Which of 9 crystals of space group P-6m2 has an elastic constant C33 of 88 GPa, within 9 GPa? We calculate the elastic constant C33 with PET-OMat-S in UPET, one candidate at a time. From earlier calculations we already know the mean nearest-neighbour distance of every candidate. Here they are:

```
candidate   mean nearest-neighbour distance (Å)
Al2Ni7Ge2                                 2.371
Hf6AlSiC4                                 2.375
TiTaCo6                                   2.494
Co3Ag                                     2.483
Ga6CuPt                                   2.615
Na3I2Br                                   3.173
Ti4AlSiC2                                 2.282
ZrHfInC                                   2.505
Mn3GaFe3Bi                                2.546
```

For crystals of space group P-6m2, a larger mean nearest-neighbour distance mostly goes with a lower elastic constant C33, according to earlier results. This helps us decide which candidate to try. First we calculate Ti4AlSiC2 and obtain 323 GPa. The value is too high, so we choose Ga6CuPt, which has a larger mean nearest-neighbour distance of 2.615 Å. The calculation gives 92 GPa. That is close enough to the target of 88 GPa, so the search ends with this crystal after two runs.